The aim is to set the pressure so that H2C11OF4 (P-1) reaches a volume per atom of 9.1 Å³, to within 0.1 Å³. Calculations with rVV10 in Quantum ESPRESSO are used for this. We can only run the calculations at 0, 2, 4 and 6 GPa.

A first calculation at 6 GPa gives 8.8 Å³. The current value is too low. It is known that pressure lowers the volume per atom. This points towards 2 GPa, which gives 9.6 Å³. A linear estimate from the last two points puts the target near 4.5 GPa. We run at 4 GPa, the closest setting on offer, and get 9.1 Å³. The target is met, so the search finishes.